Which of 8 cadmium-doped crystals that contain platinum has a change in volume per atom of 1.03 %, within 0.07 %? The change in volume per atom is calculated with PET-MAD-S 1.6 in UPET 0.3.1, one candidate at a time.

Earlier calculations give the distance to the site's neighbours of each candidate, as listed below.

```
candidate   crystal structure                      defect  mean distance to neighbours (Å)
Al6Ni2CuPt               P3m1  Cd-doped, cell of 30 atoms                             2.58
Al4CuPt3                   R3  Cd-doped, cell of 32 atoms                             2.75
ScInPdPt                F-43m  Cd-doped, cell of 32 atoms                             2.85
InPt5P                 P4/mmm  Cd-doped, cell of 28 atoms                             2.86
InHgPt                   P3m1  Cd-doped, cell of 36 atoms                             2.85
AlGa7Pt4                P-43m  Cd-doped, cell of 48 atoms                             2.73
PtN2                     Pa-3  Cd-doped, cell of 48 atoms                             2.21
In2Pt            antifluorite  Cd-doped, cell of 24 atoms                             2.81
```

Earlier results for cadmium-doped crystals that contain platinum show that those with a larger distance to the site's neighbours mostly have a smaller change in volume per atom, and this guides the choice.

Cd-doped In2Pt comes first. Its change in volume per atom is −0.04 %. That is too low, so a crystal with a smaller distance to the site's neighbours comes next: Cd-doped Al6Ni2CuPt, with 2.58 Å. It gives 1.68 %. By a straight line through the last two results, the target lies at a distance to the site's neighbours of roughly 2.67 Å. Next is Cd-doped AlGa7Pt4 (2.73 Å), with a result of 0.79 %. No untried candidate has a distance to the site's neighbours between 2.58 Å and 2.73 Å, which is where the results so far and the search rule put the wanted crystal. The search therefore stops. Its closest result was 0.79 %, for Cd-doped AlGa7Pt4.